## Search over biaxial strain in the (0001) plane for a target volume per atom of LuF3 (P-3m1)

Calculations with PET-MAD-S 1.6 in UPET 0.3.1 are used to find the biaxial strain in the (0001) plane at which the volume per atom of LuF3 (P-3m1) comes to 14.0 Å³, within 0.1 Å³. Calculations can be carried out only at the following settings: -1.2, 0, +1.2 and +2.4 %.

A first run was made at 0 %, giving 13.7 Å³.

Because stretching a crystal usually gives it more volume, a value that is too low indicates on which side the next setting should lie. The run is therefore made with +1.2 %. It gives 14.0 Å³. As the target is reached within the tolerance, the search is stopped. Two runs were made in all.